A crystal with a band gap of 0.983 eV, within a tolerance of 0.020 eV, is sought among 10 crystals that contain indium. Calculations are performed one crystal at a time, with PBE in FLEUR MaX-R8.1. These calculations start from structures relaxed with a different method, PBE+D3(BJ). The candidates and their previously known mean atomic masses are as follows.

```
candidate   structure  mean atomic mass (u)
InTlTe3           R3m                   140
InSe            P-6m2                    97
In2SeS          P-6m2                    85
GaInSe2           R3m                    86
Ga3InTeSe3       P3m1                    86
InAgNCl           R3m                    68
GaInSe2        P6_3mc                    86
InTlSe3           R3m                   111
In2SeS            R3m                    85
GaInS2          P-6m2                    62
```

In earlier results for crystals that contain indium, the mean atomic mass and the band gap mostly move in opposite directions: a higher mean atomic mass goes with a smaller band gap. This trend is used in selecting the next candidate. Starting with In2SeS (P-6m2), a value of 0.531 eV was obtained. To bring the value up, the next pick had a lower mean atomic mass. It was GaInS2, whose mean atomic mass was 62 u, and the result was 0.990 eV. The target of 0.983 eV is thereby met within the tolerance, and this crystal is identified as the one sought.